Looking for the biaxial strain in the (001) plane that puts the volume per atom of ZnHgS2 (Cm) at 22.488 Å³ to within 0.020 Å³, using PET-MAD-S 1.6+D3(BJ) calculations in UPET 0.3.1. The available settings are limited to -0.8, 0, +0.8 and +1.6 %, and the answer must be sought among these.

Run 1 at 0 % gives 22.216 Å³. The value so far is too low. Since stretching a crystal usually gives it more volume, the next run uses +0.8 %, which gives 22.353 Å³. The linear estimate says about +1.59 %. We ran the nearest available setting, +1.6 %, and got 22.483 Å³. That is within the tolerance, so the search stops here after three runs.